For TiNb3N4 (Pm-3m) we ask which pressure gives a volume per atom of 10.233 Å³ within 0.030 Å³. The answer comes from a series of PBEsol calculations carried out in Quantum ESPRESSO 7.5. The available settings are 0, 5, 10, 15 and 20 GPa, and no others can be used for a run.

The starting run at 10 GPa comes out at 9.938 Å³. So far the result is too low. We know that pressure lowers the volume per atom, and this tells us which side to move to. The next setting is 5 GPa, and it gives 10.077 Å³. Fitting a straight line through the last two results gives about -0.6 GPa. The next run is at 0 GPa, as close as we can get, and it gives 10.229 Å³. With this, we are within the tolerance of the target, and no further runs are needed.